Search among 12 crystals of four elements for one with a mean nearest-neighbour distance of 2.0659 Å, with a tolerance of 0.0300 Å. The mean nearest-neighbour distance of each candidate is calculated in turn, with PET-MAD-S 1.6 in UPET.

The mean atomic mass of each candidate is already known and is listed below.

| candidate | structure | mean atomic mass (u) |
|---|---|---|
| Ba2VBiN4 | P4mm | 73.83 |
| In2Cu2Te3S | C2 | 96.45 |
| VCo2MoSi2 | Pmn2_1 | 53.49 |
| NaLuRhSb | P4_222 | 105.66 |
| Ca2ZrTiO6 | Fm-3m | 31.52 |
| LiTaAlP3 | Ama2 | 51.30 |
| Al5Ga2InN8 | P-42m | 31.33 |
| BaZrAl2O6 | P2_1/m | 37.85 |
| ZrSi3Ge2C2 | Pmm2 | 43.10 |
| ScZrCu2Si4 | P4mm | 46.95 |
| Al2InBSb4 | P3m1 | 83.33 |
| NbCu2BrN2 | P-6m2 | 54.65 |

For crystals of four elements, past results show a higher mean atomic mass usually together with a larger mean nearest-neighbour distance. Candidates are picked accordingly.

The search starts with ScZrCu2Si4, whose mean nearest-neighbour distance comes out at 2.5319 Å. Too high. Next is Al5Ga2InN8, which has a lower mean atomic mass (31.33 u), giving 1.9198 Å. A linear estimate from the last two results places the target near a mean atomic mass of 35.06 u. The closest remaining candidate is BaZrAl2O6 (37.85 u), which gives 1.8668 Å. Moving on, since the result for BaZrAl2O6 went away from the target and does not fit the tendency. The mean atomic mass does not settle everything. With the value too low, ZrSi3Ge2C2 comes next for its higher mean atomic mass of 43.10 u, and it gives 2.0560 Å. This is the crystal we were looking for, so the search stops here.